This section looks for a formation energy of -0.52 eV/atom among 11 crystals that contain vanadium, with a tolerance of 0.10 eV/atom. Calculations use PBE in VASP 6.6.1 and are done one by one.

The table below gives the known mean atomic mass for each candidate.

```
candidate  structure  mean atomic mass (u)
Sr3V7B2     P6_3/mmc                 53.42
Er3V9Pd2        Immm                 83.79
Y2VB2       P4_2/mnm                 50.07
Sr2VGaO6      P4/mmm                 39.19
V3Ni2Si3        Cmcm                 44.31
V3C2            Pnma                 35.37
Cs4V2Ga7        R-3m                 86.28
VAl2BiO6          R3                 40.99
Ti3VO8         P-4m2                 26.88
Ti2VSi6         Fmmm                 35.02
La2VNiO6      P4/mmm                 48.34
```

Earlier results for crystals that contain vanadium show that those with a higher mean atomic mass mostly have a higher formation energy. This guides the choice.

First candidate: Ti3VO8. Result: -2.87 eV/atom. To bring the value up, a crystal with a higher mean atomic mass is chosen. This is Sr3V7B2 (53.42 u), which gives 0.49 eV/atom. A linear estimate from the last two results gives a mean atomic mass of about 45.44 u. The closest remaining candidate is V3Ni2Si3 (44.31 u), which gives -0.51 eV/atom. That is within the tolerance, so this crystal is the one sought. The search took three runs.